Searching crystals of four elements for a given band gap

Which of these 10 crystals of four elements reaches a band gap of 1.7 eV, within 0.1 eV? We find out by running r2SCAN in GPAW on one candidate after another.

The table lists the formation energy of each candidate, as known from earlier calculations.

| candidate | structure | formation energy (eV/atom) |
|---|---|---|
| NbSnPb2O6 | I4/m | -1.8262 |
| Sc3Zn2AlO8 | R-3m | -3.0701 |
| TaPb2BiO6 | Pmm2 | -1.8164 |
| Al2GaInS6 | P-6m2 | -0.7242 |
| TaAlCN | P3m1 | -0.6392 |
| Zn2Cd2HgTe5 | Cm | -0.4893 |
| CdPb3Te2Se2 | Cm | -0.5502 |
| Ni4Pd3SiGe4 | I4mm | -0.2716 |
| La2LuAlO6 | P4/mmm | -3.4339 |
| HfSi2GeO8 | Immm | -2.6422 |

For crystals of four elements, earlier results suggest a simple rule: a higher formation energy mostly means a smaller band gap. We follow it here.

1. We begin with Al2GaInS6, which gives 0.7 eV.
2. Since the result is below the target, we pick TaPb2BiO6, with a lower formation energy of -1.8164 eV/atom. Result: 1.7 eV.

So this is the crystal we wanted, and the search ends here.